### The biaxial strain in the (100) plane that brings TiPd (Pmma) to the wanted maximum zone-centre phonon frequency without LO shift

At what biaxial strain in the (100) plane does TiPd (Pmma) reach a maximum zone-centre phonon frequency without LO shift of 229.9 cm⁻¹, to within 0.5 cm⁻¹? I run BEEF-vdW calculations in VASP 6.6.1 to answer that. Keep in mind that the setup allows -1.2, 0, +1.2 and +2.4 % and nothing else.

Starting at 0 %, I get a value of 231.5 cm⁻¹. The value is too high. With only one run I cannot tell the direction, so I try +1.2 % next and get 228.9 cm⁻¹. Although 229.9 cm⁻¹ falls between the results for the neighbouring settings 0 % and +1.2 %, neither of them comes within the tolerance, so the search ends without a match. Of the two, +1.2 % comes closest with 228.9 cm⁻¹, and interpolating linearly between them puts the target near +0.7 %.